The question is at which pressure the mean nearest-neighbour distance of TaVCrC (P-3m1) comes to 2.183 Å, within 0.001 Å. It was answered by calculations with LDA using VASP. Only the values 0, 3, 6 and 12 GPa can be sampled in the calculations.

The first run, at 0 GPa, gave 2.192 Å. The result up to this point was too high. This, together with the fact that pressure usually brings the atoms closer together, led to 3 GPa being calculated next, and 2.184 Å was obtained. This result is within the tolerance, so the search was concluded.